# Screening crystals that contain phosphorus for a target formation energy

Which of 14 crystals that contain phosphorus has a formation energy of −0.812 eV/atom, to within 0.070 eV/atom? The formation energy is calculated with PBEsol in VASP 6.6.1, one candidate at a time.

For every candidate the mean atomic mass is known beforehand, as listed here.

| candidate | structure | mean atomic mass (u) |
|---|---|---|
| Rb2NbAsP | Immm | 73.9 |
| MgSn2P2 | R-3m | 64.7 |
| CrCoAsP | P3m1 | 54.2 |
| Sc5Al2P7 | C2/m | 35.4 |
| Al3Ga2As4P | Imm2 | 55.1 |
| Al2B3As2P3 | Cm | 32.9 |
| Cr3SiP | P-42_1m | 43.0 |
| AlGa2SbP2 | P3m1 | 58.4 |
| Si2AsP3O14 | P1 | 22.4 |
| ZrPtSiP | P4/nmm | 86.3 |
| Ca2ZnP2 | I4/mmm | 41.5 |
| Fe2P2O7 | C2/m | 26.0 |
| Cu2GeSnP4 | I-4 | 55.3 |
| InBiP2 | Cm | 96.4 |

For crystals that contain phosphorus, earlier results indicate that the formation energy is mostly higher where the mean atomic mass is higher. We let this steer the search.

Starting with Rb2NbAsP, the calculation gives −0.023 eV/atom.

Too high, so a lower mean atomic mass is wanted. We take Al3Ga2As4P (55.1 u), which yields −0.402 eV/atom.

The straight line through the last pair of results reaches the target at a mean atomic mass of about 34.8 u. We therefore take Sc5Al2P7, whose mean atomic mass is 35.4 u, and find −1.135 eV/atom.

From a linear estimate, a mean atomic mass of about 44.1 u should hit the target. Of the remaining crystals, Cr3SiP is closest at 43.0 u, and its result is 0.046 eV/atom.

A straight line through the last two results puts the target at a mean atomic mass of about 37.5 u. Of the candidates left, Ca2ZnP2 (41.5 u) comes nearest, and it gives −0.833 eV/atom.

This is the crystal we were looking for, so the search ends here.